Finding the right strain along [001] under uniaxial stress for the mean nearest-neighbour distance of VWN2 (Pmm2)

We looked for the strain along [001] under uniaxial stress that brings the mean nearest-neighbour distance of VWN2 (Pmm2) to 2.102 Å, with a tolerance of 0.001 Å, using r2SCAN in VASP 6.6.1. Only the settings -2.4, -1.6, -0.8 and 0 % were possible for the runs.

We started at 0 % and got 2.119 Å.

Our current value is too high. From physics we expect that stretching a crystal usually moves its atoms apart. Following that, we chose -0.8 %, and it gave 2.114 Å.

From a straight line through the last two runs we expect the target at about -2.72 %. The nearest setting is -2.4 %, giving 2.102 Å.

This meets the target of 2.102 Å within the tolerance, which ends the search.